The aim is the pressure that brings the lattice parameter c of MoAsI (Pnma) to 11.98 Å, within 0.02 Å. Calculations with PBE+D3(BJ) in VASP answer this. Computations were restricted to 0, 2, 4 and 6 GPa.

Starting at 0 GPa, the result is 12.32 Å.

Because pressure usually shortens the lattice parameters, a value that is too high calls for 4 GPa. This gives 11.99 Å.

The result matches the target of 11.98 Å within tolerance, and no further runs are needed.